The question addressed was at what thickness of a film with (11-20) faces the electron affinity of MgZn3Se2S2 (P3m1) would be 3.12 eV, with a tolerance of 0.01 eV. It was answered by a series of HSE06@PBE calculations in GPAW. These calculations were performed on structures relaxed in advance with PBEsol. Runs were possible only at the following settings: 3.9, 5.9, 7.8 and 9.8 Å.

The initial setting was 7.8 Å, for which 3.20 eV was obtained.

Being too high, the result called for a second run, since one run alone did not indicate the direction. At 5.9 Å, the value was 3.12 eV.

The value was within the tolerance, so the search concluded after two runs.